We want to find the pressure at which AlH3 (R-3c) has a band gap of 2.473 eV, to within 0.007 eV. The calculations are done with LDA in VASP. In this protocol, the allowed settings are fixed to 0, 1.5, 3, 4.5 and 6 GPa. Intermediate settings cannot be run.

We begin with 0 GPa, which yields 2.338 eV.

We started at the edge of the range of settings, and the value obtained there falls short of the target. This leaves only one side open. The second step therefore takes 3 GPa, and the calculation returns 2.444 eV.

A straight line through the last two runs reaches the target at about 3.8 GPa. The nearest available setting is 4.5 GPa, which gives 2.471 eV.

Since this value is within the tolerance, we stop here, after three runs.

The table that follows records each run in turn, in the order of execution.

```
pressure (GPa)  band gap (eV)
0                       2.338
3                       2.444
4.5                     2.471
```